This search concerns LiNiO2 (R-3m). We want the biaxial strain in the (0001) plane at which its mean nearest-neighbour distance is 2.0061 Å, within 0.0010 Å. All runs use PBE in VASP 6.6.1. Only the settings -1.5, -0.75, 0, +0.75 and +1.5 % can be used for the runs.

Run 1 is at 0 %. We get 2.0118 Å. The current value is too high. Because stretching a crystal usually moves its atoms apart, the next setting is −0.75 %. This run gives 2.0057 Å. That meets the target of 2.0061 Å. No more runs are needed.